The question is which pressure brings the volume per atom of MoSeO2 (P4/mmm) to 16.898 Å³, within 0.090 Å³. It is answered with revPBE in SIESTA 5.4.2. The data set covers 0, 5, 10 and 15 GPa and no other settings.

Run 1 is at 5 GPa. The result is 17.959 Å³.

The last value was too high. It is known that pressure lowers the volume per atom. The next run therefore uses 15 GPa, and the result is 16.930 Å³. This is within the tolerance. The search ends here.